For ZrSeS (C2/m), I look for the strain along [010] under uniaxial stress that brings the minimum direct gap to 0.50 eV, with a tolerance of 0.01 eV. Each run is an LDA calculation in Elk. The crystal structures used here had already been relaxed with PBE+D3(BJ). I can only run the calculation at the following settings: -0.75, 0, +0.75 and +1.5 %.

I begin at 0 %, which gives 0.44 eV. Since the result lies below the target and one run says nothing about the direction, I add a run at −0.75 %, which gives 0.40 eV. The direction was wrong. On the other side, at +0.75 %, the value is 0.47 eV. The linear estimate from the last two runs puts the target at about +1.39 %. The nearest setting I can use is +1.5 %, and there I get 0.50 eV. This result lies within the tolerance of the target value, so no further run is needed.